## Finding the biaxial strain in the (010) plane that gives Y2GeSnO7 (Cm) a chosen band gap

We want the biaxial strain in the (010) plane at which Y2GeSnO7 (Cm) has a band gap of 3.29 eV, within 0.01 eV. To find it, runs are made with optB88-vdW in VASP. All structures had first been relaxed with PBE, and the calculations were then done on them. Runs are possible at -2.25, -1.5, -0.75 and 0 % and at no other settings.

We begin at 0 %, which gives 3.27 eV. With the first run already at an end of the range and its value too low, there was just one direction left to go. Moving that way to -1.5 % gave 3.33 eV. A straight line through the last two runs reaches the target at about -0.50 %. The nearest available setting is -0.75 %, which gives 3.30 eV. At -0.75 %, with 3.30 eV, the target of 3.29 eV is met. This took three runs.